Sought: the strain along [100] under uniaxial stress at which Ga5InN6 (Cm) has a mean nearest-neighbour distance of 1.982 Å, within 0.001 Å. Calculations with MACE-MPA-0 in MACE. Of all settings, only 0, +1, +2 and +3 % can be used for runs.

First run at 0 % gives 1.972 Å. It is known that stretching a crystal usually moves its atoms apart. With the value too low, this favours +2 %, which gives 1.979 Å.

By a straight line through the last two runs, the target lies at about +2.9 %. Run at +3 %, the nearest available: 1.982 Å. That matches 1.982 Å within tolerance, and the search stops here, after three runs.

All runs, in the order made:

\begin{tabular}{lr}
\hline
strain (\%) & mean nearest-neighbour distance (Å) \\
\hline
0 & 1.972 \\
2 & 1.979 \\
3 & 1.982 \\
\hline
\end{tabular}